The pressure at which AlN (wurtzite) reaches a chosen electronic permittivity

At which pressure does the electronic permittivity of AlN (wurtzite) come to 4.481, within 0.004? This is determined here with PBEsol calculations carried out in VASP 6.6.1. The calculations are possible at the settings 0, 2.5, 5 and 10 GPa and at no others.

The first calculation, at 5 GPa, gives 4.519. With the value above the target and only one run available, it is not clear in which direction to proceed, so the setting is tried at 0 GPa as well. This gives 4.563. A straight line through the last two results reaches the target at about 9.3 GPa. The nearest available setting is 10 GPa, which gives 4.482. This result lies close enough to the target, so no further runs are needed.